Among 12 crystals of space group R-3m that contain ruthenium, the goal is a density of states near the Fermi level of 1.385 states/eV per atom, within 0.040 states/eV per atom. Candidates are calculated individually with PBEsol using GPAW.

The mean nearest-neighbour distance values below come from earlier calculations, one for each candidate.

| candidate | mean nearest-neighbour distance (Å) |
|---|---|
| FeRu | 2.5669 |
| TiRuSi4 | 2.4677 |
| FeRuBi2O6 | 2.0573 |
| Al4NiRhRu2 | 2.5255 |
| AgRu | 2.7114 |
| IrRuSi4 | 2.4566 |
| PtRu | 2.7123 |
| Ru6GeSn | 2.5274 |
| Al4NiIrRu2 | 2.5218 |
| CuRu | 2.6120 |
| V2CoRuSi2 | 2.3879 |
| Ru6SiGe | 2.4689 |

To choose the next candidate, it helps that for crystals of space group R-3m that contain ruthenium a larger mean nearest-neighbour distance has mostly gone with a higher density of states near the Fermi level in earlier results.

The first candidate is AgRu, with a density of states near the Fermi level of 1.297 states/eV per atom. Since the result is too low, I moved to a crystal with a larger mean nearest-neighbour distance, namely PtRu (2.7123 Å), which gives 1.392 states/eV per atom. That is within tolerance, so this crystal is the answer to the search.